This brief searches 13 crystals of space group Cmcm for one whose band gap is 0.636 eV, to within 0.100 eV. Each candidate is calculated in turn with PBE, using VASP. Earlier calculations give the mean nearest-neighbour distance for every candidate, as shown in the table.

| candidate | mean nearest-neighbour distance (Å) |
|---|---|
| CePtSi2 | 2.60 |
| KZrAuS3 | 2.61 |
| La3NbO7 | 2.17 |
| Lu3NbO7 | 2.07 |
| NaHO | 1.43 |
| MnAsO4 | 1.75 |
| SrHgTeO | 2.54 |
| Hf3GeO8 | 1.99 |
| BaZr2SnO6 | 2.21 |
| Zn3Se2S | 2.36 |
| LiMgVO4 | 1.81 |
| Ge3Sn | 2.54 |
| LaNbAl2O7 | 1.90 |

Among crystals of space group Cmcm, a larger mean nearest-neighbour distance mostly goes with a smaller band gap, according to earlier results. The search uses this to choose the next candidate.

The first candidate is Lu3NbO7, and its band gap comes out as 2.826 eV. Too high. A larger mean nearest-neighbour distance should help, so KZrAuS3 (2.61 Å) comes next and yields 0.673 eV. The result is close enough to 0.636 eV, so this crystal is the one the search was looking for.